The question is which of 9 crystals that contain hafnium has a formation energy of -2.17 eV/atom. A tolerance of 0.09 eV/atom is allowed. Each candidate is calculated one at a time with LDA in GPAW.

The mean nearest-neighbour distances below are taken from earlier calculations, one per candidate.

```
candidate           mean nearest-neighbour distance (Å)
HfWC2 (R-3m)                                      2.195
Zr3HfPb4S12 (Pm)                                  2.548
Hf2Cu (I4/mmm)                                    2.772
Hf2CN (R-3m)                                      2.259
Hf4Si3GeS4 (I-42m)                                2.568
HfGeO4 (P-4m2)                                    1.934
HfSiGeSnO8 (P-1)                                  1.855
HfTi2N3 (I4/mmm)                                  2.075
Ba2HfTiO6 (P4/mmm)                                2.157
```

Earlier results for crystals that contain hafnium show a pattern. Those with a larger mean nearest-neighbour distance mostly have a higher formation energy. This guides the choice.

1. The first candidate is Zr3HfPb4S12. Its formation energy comes out as -1.27 eV/atom.
2. The result lies above the target. So we move to a smaller mean nearest-neighbour distance. Hf2CN, with 2.259 Å, gives -1.64 eV/atom.
3. The value is too high. We choose HfTi2N3, whose mean nearest-neighbour distance is smaller, at 2.075 Å. It returns -2.12 eV/atom.

The result meets -2.17 eV/atom. So this crystal is the answer.